Setting the pressure to reach a chosen Sommerfeld coefficient in Ti2Al5Co (P4/mmm)

We want to find the pressure at which the Sommerfeld coefficient of Ti2Al5Co (P4/mmm) reaches 2.524 mJ/(K²·mol of atoms), within 0.009 mJ/(K²·mol of atoms). We answer this with calculations using PBEsol+DMFT in w2dynamics. The crystal structures were relaxed with PBEsol before these calculations. DMFT describes the paramagnet at 600 K. Only the following settings are possible for the runs: 0, 1.5, 3 and 4.5 GPa.

We begin with a run at 0 GPa. It gives 2.596 mJ/(K²·mol of atoms). The search started at one end of the range, and the result was too high. That leaves only the settings on one side. I chose 3 GPa for the next run. The result was 2.466 mJ/(K²·mol of atoms). A straight line through the last two runs reaches the target at about 1.7 GPa. The nearest setting we can use is 1.5 GPa. It gives 2.530 mJ/(K²·mol of atoms). This is within the tolerance, and the search is finished.